The aim is to find which of 14 crystals that contain copper has a volume per atom of 12.23 Å³, within 0.60 Å³. The volume per atom is calculated for one candidate at a time with PET-OMAD-S in UPET 0.3.1. For each candidate, the mean atomic mass is known in advance. The values are:

```
candidate      structure  mean atomic mass (u)
InCuAg2            I-4m2                  98.5
CuAg3O2             R-3m                  69.9
Cu3Au4PdSn4         C2/m                 130.0
Ti2AlCu             Pmmm                  46.6
Cu2HgGeTeSeS2         Cm                  83.9
Al2NiCu          Heusler                  44.1
InCuSn2P4            I-4                  67.5
CuPd           CsCl type                  85.0
YCu            CsCl type                  76.2
AlCu2Ag              R3m                  65.5
TlCu4S3           P4/mmm                  69.3
Rb2Cu2TeSe          P4mm                  84.1
ZnCuAgSnTe4         Aem2                 108.2
CaCuO2              Cmcm                  33.9
```

For crystals that contain copper, a higher mean atomic mass has in earlier results usually been accompanied by a larger volume per atom. The next candidate was selected accordingly. The first calculation, for ZnCuAgSnTe4, yields a volume per atom of 29.72 Å³. Since the result is too high, CaCuO2 is chosen next for its lower mean atomic mass of 33.9 u. Its calculated value is 12.33 Å³. As the result lies within the tolerance, the search ended with this crystal.